**Which pressure gives the wanted mean nearest-neighbour distance for Sb (bcc)**

The task is to find the pressure at which the mean nearest-neighbour distance of Sb (bcc) reaches 3.18 Å, within 0.01 Å. Calculations with HSEsol in VASP 6.6.1 answer it. Only 0, 1, 2 and 4 GPa can be used. Other settings are not available for runs.

The first run is at 0 GPa. It gives 3.21 Å. So far the result is too high. Since pressure usually brings the atoms closer together, the search moves to 2 GPa. That run gives 3.18 Å. The target is met. The search ends here, after two runs.